For In2CoAu (Cmmm), the biaxial strain in the (100) plane is sought that yields a density of 9.684 g/cm³, with a tolerance of 0.020 g/cm³. Answers are obtained from PBE calculations carried out with the unnamed plane-wave code. The available runs are restricted to settings of 0, +1, +2 and +3 %.

The first run, at 0 %, gives 9.792 g/cm³. The value obtained so far is too high. Since stretching a crystal usually lowers its density, the next run used +1 %, which gave 9.674 g/cm³.

The result agrees with the target of 9.684 g/cm³ within the tolerance, which concludes the search. An interpolation between the calculated points places exactly 9.684 g/cm³ at about +0.92 %.